Using PBEsol in GPAW, we search for the biaxial strain in the (001) plane at which the minimum direct gap of ScPO4 (I-4) equals 5.31 eV within 0.02 eV. The atomic positions and cell shapes were relaxed with PBE first. Keep in mind that runs exist for 0, +0.8, +1.6 and +2.4 % only.

Starting at +2.4 %, we obtain 5.00 eV. With +1.6 %, the next run gives 5.11 eV. This is the only direction left, because the first run used the last setting at one end of the range and its value was too low. From a straight line through the last two points, the target should lie near +0.15 %. The closest setting we can use is 0 %, and there the result is 5.31 eV. This is within the tolerance, so the search ends here.